## Finding a crystal with a chosen maximum gap near the Fermi level among point defects in crystals that contain hafnium

Aim: a crystal among 10 point defects in crystals that contain hafnium with a maximum gap near the Fermi level of 0.425 eV, within 0.100 eV. Method: PBEsol in GPAW 26.7.0, one candidate at a time. The table below lists the distance to the site's neighbours of each candidate, taken from earlier calculations.

| candidate | crystal structure | defect | mean distance to neighbours (Å) |
|---|---|---|---|
| ZrHf2TiO8 | Pm | Ta-doped, cell of 24 atoms | 2.07 |
| HfTiO4 | P2_12_12 | 12.5% F | 2.19 |
| ZrHf2S6 | – | P-doped, sheet, cell of 27 atoms | 2.55 |
| ZrHfGe2O8 | I-4 | N-doped, cell of 24 atoms | 1.84 |
| HfTiPb2O6 | Pmm2 | 8.33% F | 2.07 |
| Li2HfPbSe4 | Pmm2 | Sb-doped, cell of 32 atoms | 2.72 |
| Zr3HfO8 | Pmm2 | Nb-doped, cell of 24 atoms | 2.00 |
| HfO2 | P4_2/mnm | N-doped, cell of 24 atoms | 2.14 |
| Zr2HfGeO8 | I-4 | N-doped, cell of 24 atoms | 2.14 |
| Hf3Se5S | – | Te-doped, sheet, cell of 36 atoms | 2.87 |

For point defects in crystals that contain hafnium, earlier results show the distance to the site's neighbours and the maximum gap near the Fermi level mostly moving in opposite directions: a larger distance to the site's neighbours, a smaller maximum gap near the Fermi level. I choose the candidates with this in mind.

For the first candidate, N-doped HfO2, the result is 2.795 eV.

The last value is too high. I continue with Te-doped Hf3Se5S, whose distance to the site's neighbours of 2.87 Å is larger, and get 0.386 eV.

The result is close enough to 0.425 eV, so this crystal is my answer.